# Finding the strain along [11-20] under uniaxial stress that gives LaMgTl (P-62m) a prescribed density

The question to be answered is at which strain along [11-20] under uniaxial stress the density of LaMgTl (P-62m) reaches 7.301 g/cm³, within 0.006 g/cm³. It is answered by calculations with PBEsol in VASP. Only a limited set of settings is available for the calculations, namely -1.6, -0.8, 0, +0.8 and +1.6 %.

First, the calculation is carried out at 0 %. The result is 7.361 g/cm³. It is known that stretching a crystal usually lowers its density. With the current value too high, the setting is therefore moved to +1.6 %, and 7.304 g/cm³ is obtained. Since this lies within the tolerance, no further run is needed.